## A screen of crystals that contain niobium for a desired formation energy

Which of 10 crystals that contain niobium reaches a formation energy of -0.6105 eV/atom, within 0.0500 eV/atom? To answer this, the formation energy is calculated with PBEsol in GPAW 26.7.0, one candidate after another. As a starting point, the table below collects the mean nearest-neighbour distance of each candidate, as obtained in earlier calculations.

```
candidate       structure  mean nearest-neighbour distance (Å)
TiNb5N6             P-6m2                               2.1710
NbFeAs       half-Heusler                               2.4421
Ti2NbVSi8            C222                               2.5043
NbAlPb2O6           Fm-3m                               2.1010
TaNbMo2Si4           Pmmm                               2.5443
NbW4                 C2/m                               2.7237
Nb3Sb               Pm-3n                               2.6917
Hf5NbC2N4           P-3m1                               2.2477
Nb3Au2             I4/mmm                               2.8234
Hf2Nb2Si3Ge            Pm                               2.5339
```

Earlier results for crystals that contain niobium show that those with a larger mean nearest-neighbour distance mostly have a higher formation energy, and this trend guides the choice of candidates.

The first candidate is TaNbMo2Si4, and its formation energy is calculated to be -0.2223 eV/atom.

With the value too high, the next choice is NbFeAs, which has a smaller mean nearest-neighbour distance of 2.4421 Å and gives -0.5924 eV/atom.

This crystal thus meets the target of -0.6105 eV/atom, which concludes the search.